We are looking for a crystal among 14 crystals that contain zinc with a band gap of 1.3 eV, give or take 0.1 eV. Each candidate is calculated in turn with HSEsol in the unnamed code. The structures used here come from an earlier relaxation with r2SCAN. Known mean atomic mass of the candidates:

```
candidate          mean atomic mass (u)
MgZnO2 (P3m1)                      30.4
Mg3Zn2CdO6 (P31m)                  34.3
ZnSnP2 (P-4m2)                     61.5
HgZnTe2 (R3m)                     130.3
Cu2ZnSnS4 (I-4)                    54.9
ZnS (wurtzite)                     48.7
MgZnO2 (C2/m)                      30.4
ZnPbTe2 (I4/mcm)                  131.9
ZnS (R3m)                          48.7
Mg2Zn2CdO5 (Imm2)                  37.2
Zn2SeS (I-42d)                     60.4
Mg2Zn2CdS5 (Imm2)                  45.2
Zn3SeS2 (P-3m1)                    56.5
MgZnIn4O8 (F-43m)                  48.4
```

In earlier results for crystals that contain zinc, the crystals with a smaller band gap were mostly the ones with a higher mean atomic mass, so we use the mean atomic mass to guide the search.

First up is Mg3Zn2CdO6, with a band gap of 2.9 eV. That is too high. The next candidate, ZnSnP2, has a higher mean atomic mass (61.5 u) and gives 1.2 eV. The result falls inside the tolerance, so this crystal is the one we were after.